This search asks at which biaxial strain in the (11-20) plane the strain normal to the plane of IrTe2 (CdI2 type) reaches -1.303 %, within 0.100 %. PBE+D3(BJ) calculations in VASP answer it. For this question, the data set offers runs at -1.5, -0.75, +0.75 and +1.5 % and nowhere else.

At -0.75 %, the first calculation yields 0.624 %.
So far the result is too high. Because a crystal that is stretched in a plane usually gets thinner across it, the next run uses +1.5 % and obtains -1.289 %.
The target, -1.303 %, is reached within the tolerance, and the search stops.